**Finding the share of Pd replaced by Pt that gives Pd (fcc) a chosen entropy at 298 K**

The task: find the share of Pd replaced by Pt at which Pd (fcc) has an entropy at 298 K of 37.17 J/(K·mol of atoms), within 0.20 J/(K·mol of atoms). We calculate with PET-OMAD-S in UPET. We treat the settings as a discrete list: 0, 25, 50, 75 and 100 %. A run at any value outside this list is not possible.

Our first setting is 75 %. It gives 38.32 J/(K·mol of atoms). Too high. With only one run we lack a direction, so we calculate at 25 % and find 35.98 J/(K·mol of atoms).

If we draw a straight line through the last two results, it hits the target near 50 %. At 50 %, the nearest setting, we obtain 37.06 J/(K·mol of atoms). The result matches 37.17 J/(K·mol of atoms) within the tolerance, which ends the search.